**The share of Ga replaced by Al at which Ga3In3Se4S2 (Cm) attains a specified lattice parameter b**

At which share of Ga replaced by Al does the lattice parameter b of Ga3In3Se4S2 (Cm) reach 3.8102 Å, within 0.0010 Å? This is determined here through PBE+D3(BJ) calculations in VASP 6.6.1. Calculations are available only at the following settings: 0, 33.3, 66.7 and 100 %.

At 33.3 %, the initial calculation yields 3.8307 Å. This is too high. As a single run does not show which direction to take, a second run is made at 66.7 %. It gives 3.8190 Å. A straight line through the last two runs reaches the target at about 92 %. The nearest available setting, 100 %, gives 3.8105 Å. With this result inside the tolerance, the search stops.